Goal: the share of N replaced by P at which the lattice parameter c of TaNb3N4 (Pmm2) reaches 5.68 Å, within 0.03 Å. Calculations with PBEsol in Quantum ESPRESSO 7.5 answer this. Calculations can be run at 0, 25, 75 and 100 % and at no other settings.

We start at 75 % and obtain 5.57 Å.

This falls short of the target. To learn the direction, we run at 25 % and get 5.26 Å.

A linear estimate from the last two runs puts the target near 93 %. We run at 100 %, the closest available setting, and get 5.69 Å.

This is close enough to the target, and the search ends after three runs.